Finding the strain along [1-100] under uniaxial stress that gives Si5SnC6 (P3m1) a chosen volume per atom

This part searches for a value of the strain along [1-100] under uniaxial stress that brings the volume per atom of Si5SnC6 (P3m1) to 11.253 Å³. Results within 0.010 Å³ count as a match. The method is MACE-MPA-0, and the program is MACE 0.3.16. Runs are possible only at the following settings: -3, -2, -1 and 0 %.

The search begins at 0 %. Here the result is 11.450 Å³. So far the result is too high. Since stretching a crystal usually gives it more volume, the next setting should be -2 %. The run with -2 % gives 11.315 Å³. A linear estimate from the last two runs puts the target near -2.9 %. The closest setting I can use is -3 %. The result there is 11.249 Å³. The target of 11.253 Å³ is met within the tolerance. The search took three runs.